Calculations with PET-MAD-S 1.6 in UPET 0.3.1 are used to identify which of 8 crystals of space group P422 reaches an elastic constant C13 of 19 GPa, within 2 GPa, by taking the candidates one at a time.

From earlier calculations, we know the formation energy of each candidate. The values are collected in the table below.

```
candidate   formation energy (eV/atom)
CaAl4PbSe8                     −1.1716
TaNbS8                         −0.7023
CaAl4PbS8                      −1.3944
TaNbTe8                        −0.3331
ZrHfGe2S8                      −0.9432
TaNbSe8                        −0.5875
CaAl4PbTe8                     −0.7455
ZrHfSi2S8                      −1.0734
```

Earlier results for crystals of space group P422 show that those with a higher formation energy mostly have a lower elastic constant C13. This trend guides the choice of which candidate to try next. Our first calculation is for TaNbTe8, and it returns an elastic constant C13 of 5 GPa. The result falls short of the target. We therefore choose TaNbS8, with its lower formation energy of −0.7023 eV/atom, and the calculation gives 10 GPa. If the last two results are joined by a straight line, the target falls at a formation energy of about −1.3669 eV/atom. The nearest candidate still available is CaAl4PbS8, at −1.3944 eV/atom, with a result of 20 GPa. This crystal is therefore the one the search was looking for.